I want to know at which thickness of a hydrogen-capped film with (111) faces the ionisation energy of Ge (diamond) comes to 4.62 eV, within 0.01 eV. To find out, I run r2SCAN calculations in GPAW 26.7.0. For the structures themselves I relied on a prior relaxation with LDA. I can only run the calculation at the following settings: 9.8, 13, 16.3 and 19.5 Å.

The first run, at 19.5 Å, gives 4.46 eV. At the extreme setting I started from, the result was too low. With just one direction left open, 16.3 Å is next, and it gives 4.49 eV. Going in the same direction, I try 9.8 Å next, since the last step did not go far enough. It gives 4.62 eV. This is within the tolerance, so the search ends here.